The target is a volume per atom of 22.95 Å³, with a tolerance of 0.40 Å³, among 9 crystals of space group I4/mmm. Each candidate is calculated in turn with PBEsol in VASP. The following table lists the known mean atomic mass of each candidate.

| candidate | mean atomic mass (u) |
|---|---|
| Ni4Ru5 | 82.24 |
| Fe3N2 | 39.11 |
| Fe12CoNiPt2 | 73.62 |
| SrCaBi | 112.23 |
| Cd4AgRh | 110.07 |
| Ba2SnO4 | 65.34 |
| La2BiO2 | 103.76 |
| Sr2TiN2Cl2 | 46.00 |
| Ag3Pt | 129.67 |

Guided by earlier results for crystals of space group I4/mmm, the search assumes that a higher mean atomic mass mostly means a larger volume per atom.

The search begins with Fe12CoNiPt2, which gives 11.79 Å³. With the result too low, SrCaBi follows, having a higher mean atomic mass of 112.23 u. It gives 34.89 Å³. By a linear estimate from the last two results, the target corresponds to a mean atomic mass of about 92.27 u. Among those left, Ni4Ru5 is nearest with 82.24 u. It gives 12.14 Å³. Following a straight line through the previous two results, a mean atomic mass of about 96.49 u should hit the target. The candidate nearest to that is La2BiO2 (103.76 u), giving 22.82 Å³. The search ends here, since this crystal meets the target of 22.95 Å³.